Target: a minimum direct gap of 7.2 eV, within 0.2 eV. Candidates: 14 crystals of three elements. Each is calculated in turn with HSE06@PBE in GPAW. Geometries were not relaxed here. They were taken from a relaxation with PBEsol.

For every candidate, the mean atomic mass is already known. It is listed below.

| candidate | structure | mean atomic mass (u) |
|---|---|---|
| Ga5InAs6 | R3 | 76 |
| CsSrCl3 | Cm | 65 |
| TaNbO5 | Pm | 51 |
| YAlSe3 | P6_3/mmc | 71 |
| MgAl2O4 | Cmcm | 20 |
| Al4AsP3 | Amm2 | 34 |
| Mg3CdF8 | C2/m | 28 |
| Rb2AgSb | Cmcm | 100 |
| Ge3Sn3N8 | R3 | 49 |
| LuTaO4 | P-4m2 | 70 |
| Zn6Se5S | P3m1 | 68 |
| Ca3CdO4 | Cmmm | 37 |
| Cs3CdCl5 | I4/mcm | 76 |
| SrHfSe3 | P4mm | 101 |

For crystals of three elements, earlier results indicate that the minimum direct gap is mostly smaller where the mean atomic mass is higher. The search uses this to decide which candidate to try. The first candidate is Ca3CdO4. Its minimum direct gap is 4.5 eV. That is too low. So the next candidate has a lower mean atomic mass: MgAl2O4, with 20 u. It gives 7.1 eV. This is the one that was looked for, with the target of 7.2 eV met.